The task is to find the share of Sb replaced by P at which GaIn3Sb4 (Amm2) has a lattice parameter c of 12.7566 Å, to within 0.0600 Å, using calculations with MACE-MPA-0 in MACE. Only 0, 25, 50, 75 and 100 % are available as settings for the runs, and any answer must be chosen from among them.

We begin with a run at 75 %, which gives 12.0934 Å. Because the result is too low and a single run says nothing about the direction, we add a run at 100 %. The result is 11.7582 Å.

Fitting a straight line through the last two runs, we expect the target at about 26 %, so the next run is at 25 %, the nearest possible setting. It gives 12.7364 Å. This result is within the tolerance, which completes the search.